CuBSe2 (I-42d): locating the biaxial strain in the (100) plane that yields a chosen density

Target for this series: a density of 5.573 g/cm³ for CuBSe2 (I-42d), within 0.004 g/cm³, by adjusting the biaxial strain in the (100) plane. Calculations are done with PET-OMat-S in UPET. No settings other than -0.5, 0, +0.5 and +1 % could be computed in this series.

At 0 %, the result was 5.599 g/cm³. Given that stretching a crystal usually lowers its density, a value that is too high indicates on which side the next setting should lie. Accordingly, +1 % was chosen and gave 5.541 g/cm³.

The last two results, joined by a straight line, indicate roughly +0.45 %. At +0.5 %, the closest setting, the result was 5.570 g/cm³. This result falls within the accepted tolerance around the target of 5.573 g/cm³. No further setting was tested.

A complete record of the runs, arranged in the order in which they were performed, is given below.

```
strain (%)  density (g/cm³)
0                     5.599
1                     5.541
0.5                   5.570
```